Adjusting the pressure to set the mean nearest-neighbour distance of GaN (wurtzite)

The question was at which pressure the mean nearest-neighbour distance of GaN (wurtzite) would reach 1.9418 Å, within 0.0020 Å. Calculations with PBEsol in Quantum ESPRESSO were used to answer it. No settings other than 0, 3, 6, 9 and 12 GPa could be used for the runs.

The value obtained in the first run, at 0 GPa, was 1.9458 Å. The current result was too high. As pressure usually brings the atoms closer together, the setting was moved to 6 GPa, where the value came out at 1.9270 Å. The target lay between the results at 0 GPa and 6 GPa, so the next run was made at 3 GPa, between the two. It gave 1.9361 Å. Neither of the neighbouring settings 0 GPa and 3 GPa gave a result within the tolerance, although the target of 1.9418 Å lay between them. Of the two, 0 GPa was closer, with 1.9458 Å. By a straight line between the results, the target corresponded to about 1.2 GPa.